# GaIn3Se4 (single layer): share of Se replaced by S required for a given mean nearest-neighbour distance

Target: a mean nearest-neighbour distance of 2.572 Å within 0.006 Å for GaIn3Se4 (single layer). Variable: share of Se replaced by S. Calculations: LDA, SIESTA. Runs can be made only at 0, 25, 62.5, 75 and 100 %.

First result, at 62.5 %, is 2.467 Å. The value is too low. One run does not give the direction, so a second run follows at 100 %: 2.441 Å.

Going the other way, to 0 %: 2.568 Å. This is close enough to the target, and the search ends here after three runs.